**Finding the biaxial strain in the (001) plane that gives Mn2CoNi (P2/m) the wanted density**

We want to find the biaxial strain in the (001) plane at which Mn2CoNi (P2/m) has a density of 8.97 g/cm³, within 0.03 g/cm³. The runs are done with PBEsol in VASP 6.6.1. Keep in mind that calculations are available only at -2.4, -1.2, 0, +1.2 and +2.4 %, so the answer has to be one of these settings.

The calculation at 0 % comes out at 9.29 g/cm³.

So far the result is too high. Recall that stretching a crystal usually lowers its density. Following that, we try +1.2 % next and obtain 9.12 g/cm³.

The linear estimate through the last two runs is about +2.3 %. At +2.4 %, the nearest setting available, the result is 8.96 g/cm³.

This meets the target of 8.97 g/cm³ within the tolerance, so no further runs are needed.